How the biaxial strain in the (0001) plane can be chosen to give CrMoC2 (R-3m) a required in-plane stress

Here the aim is to adjust the biaxial strain in the (0001) plane until the in-plane stress of CrMoC2 (R-3m) comes within 0.900 GPa of 8.974 GPa. Each run is a calculation with MACE-MPA-0 in MACE 0.3.16. The available settings are limited to -2, -1, +1 and +2 %, and the answer must be sought among these.

We begin at -2 % and obtain -10.035 GPa. Our result is too low, and we use what is known to decide the next step. As more stretching needs more tensile stress, the appropriate setting is -1 %. With it we obtain -4.904 GPa.

A linear estimate from the last two runs places the target near +1.7 %. The closest setting we can use is +2 %, and there the result is 8.591 GPa. This is within the tolerance of the target, so the search ends here after three runs.